The target is a density of 4.68 g/cm³ for TiNbV2O8 (P2/m), within 0.01 g/cm³. I varied the pressure and calculated each setting with SevenNet-l3i5 in SevenNet 0.13.0. The runs are limited to 0, 2.5, 5 and 7.5 GPa.

I started at 0 GPa. That gives 4.62 g/cm³. The current value is too low. The relevant fact here is that pressure raises the density. Following it, the next setting is 5 GPa. That run gives 4.74 g/cm³. Drawing a straight line through the last two points puts the target near 2.5 GPa. The nearest setting I can use is 2.5 GPa. It gives 4.68 g/cm³. That result meets the target within the tolerance. No further runs are needed.